Pd2Ge (P-62m): finding the share of Pd replaced by Pt that gives a chosen mean nearest-neighbour distance

Which share of Pd replaced by Pt brings the mean nearest-neighbour distance of Pd2Ge (P-62m) to 2.4913 Å, within 0.0008 Å? Calculations with LDA, carried out in GPAW, settle this. Only the settings 0, 16.7, 66.7, 83.3 and 100 % can be computed.

We begin at 16.7 %. The result is 2.4895 Å.

This is too low. One run does not show which way to go, so a second run follows at 0 %. It gives 2.4915 Å.

This meets the target of 2.4913 Å within the tolerance. The search stops after two runs.

Interpolation puts the setting for exactly 2.4913 Å at about 1.7 %.